UPET calculations with PET-OMat-S guide the search. The target is a lattice thermal conductivity at 300 K of 3.80 W/(m K) for SiO2 (P3_121), within 0.10 W/(m K). We vary the biaxial strain in the (0001) plane. Our data set gives results at -1, 0, +1 and +2 % only.

We start at +1 %. The result is 4.52 W/(m K).

This is above the target. We do not yet know the direction, so a second run at +2 % follows. It yields 3.75 W/(m K). This meets the target. At +2 % the value is 3.75 W/(m K), close enough to 3.80 W/(m K). The search takes two runs.